At what biaxial strain in the (010) plane does Mo2TeSe3 (Pmm2) have a minimum direct gap of 1.130 eV, within 0.010 eV? This is determined by calculation, using GLLB-SC in GPAW. The crystal structures were relaxed beforehand with PBE+D3(BJ). Only the settings -2.25, -1.5, -0.75 and 0 % are available for calculation.

The initial run was made at 0 % and gave 1.215 eV. Because the first setting was at the edge of the range and its value was too high, the remaining settings all lie in one direction. −0.75 % follows and returns 1.134 eV. The value falls within tolerance, which concludes the search after two runs.